For 12 crystals that contain cobalt, the aim was to find one with a Young's modulus of 80 GPa, within 7 GPa. The Young's modulus was obtained one candidate at a time, with SevenNet-0 in SevenNet. The table below gives the volume per atom for each candidate, as obtained in earlier calculations.

```
candidate,structure,volume per atom (Å³)
Co3Pd4Sn4,P3m1,16.662
Hf3CoNiSi3,Amm2,15.278
Co3NiPt,P3m1,12.990
Fe2CoNiB4,Pm,7.905
FeCo3Ni3,R3m,10.541
MnCoNi2,Pmmm,11.116
Co3Ni3Pt2,Pm,12.373
CoNi3Si2Ge2,Pm,12.727
Al4Co,R-3m,14.967
KCo2SbAs,I4mm,21.661
CoS,rock salt,12.797
BaMnCoGe2,Fdd2,20.848
```

Earlier results for crystals that contain cobalt show that those with a larger volume per atom mostly have a lower Young's modulus, and this was used to guide the choice of candidates. First, CoNi3Si2Ge2 was calculated, with a result of 98 GPa. The result exceeded the target, and Co3NiPt, whose volume per atom was 12.990 Å³, was chosen for its larger volume per atom. It gave 83 GPa. The tolerance is met, so this is the crystal that was being looked for.